**Screening of films that contain nitrogen by minimum direct gap**

The aim is to find, among 13 films that contain nitrogen, one with a minimum direct gap of 2.3 eV within 0.1 eV. Candidates are calculated one after the other with PBEsol in VASP.

For each candidate, the mean nearest-neighbour distance from earlier calculations is given in the table.

```
candidate        crystal structure   film  mean nearest-neighbour distance (Å)
Li4PC2N3(110)                 Amm2  6.0 Å                                1.586
YScInN3(110)                  I4mm  4.7 Å                                2.210
ScAl3N4(010)                    Cm  4.8 Å                                1.854
Y2AlInN4(11-20)               P3m1  3.6 Å                                1.990
ScAl2InN4(110)                Imma  4.3 Å                                2.064
ScBN2(11-20)                  P3m1  6.1 Å                                1.615
AlBN2(11-20)                   R3m  7.1 Å                                1.593
Al3P2N(11-20)                 P3m1  5.4 Å                                2.094
In2AsN(11-20)                  R3m  7.7 Å                                2.245
ZnPbPN(11-20)                 P3m1  3.8 Å                                2.065
MgZnNF(11-20)                P-6m2  7.0 Å                                1.944
AlBAsN(11-20)                  R3m  4.9 Å                                1.712
AlN(11-20)                wurtzite  4.7 Å                                1.826
```

The choice is guided by earlier results for films that contain nitrogen, in which a larger mean nearest-neighbour distance mostly coincides with a smaller minimum direct gap.

We start with Y2AlInN4(11-20), which gives 1.5 eV. Being below the target, this calls for a smaller mean nearest-neighbour distance. AlBAsN(11-20), at 1.712 Å, gives 0.3 eV. Against the rule of thumb, the value for AlBAsN(11-20) departs from the target. The mean nearest-neighbour distance is therefore only a partial guide, and the search continues. Being below the target, this calls for a smaller mean nearest-neighbour distance. Li4PC2N3(110), at 1.586 Å, gives 3.0 eV. A straight line through the last two results puts the target at a mean nearest-neighbour distance of about 1.619 Å. Of the remaining candidates, ScBN2(11-20) comes nearest (1.615 Å) and gives 1.2 eV. Below the target, the search moves to a smaller mean nearest-neighbour distance and takes AlBN2(11-20) (1.593 Å). This gives 2.3 eV. This result lies within the tolerance, so this crystal is the one looked for.